The aim of this numerical experiment is to find the share of Se replaced by S at which the lattice parameter a of Gd2SeO2 (P-3m1) reaches 3.8870 Å, within 0.0020 Å, using SevenNet-l3i5 calculations in SevenNet 0.13.0. Only the settings 0, 25, 50, 75 and 100 % are admissible in the runs, which means that the search proceeds over these values alone.

The search opens with a run at 25 %, which gives 3.9008 Å. The first value is above the target, and to learn which direction to take, we perform a second run at 75 %, where the result is 3.8808 Å. A straight line through the last two runs reaches the target at about 59 %. The nearest available setting is 50 %, and there the calculation gives 3.8905 Å. The search ends without a setting that satisfies the tolerance. Settings 50 % and 75 % are neighbours and their results enclose the target of 3.8870 Å, yet both miss it by more than allowed. Interpolating linearly between them places the target near 59 %, while the closest actual result, 3.8905 Å, belongs to 50 %.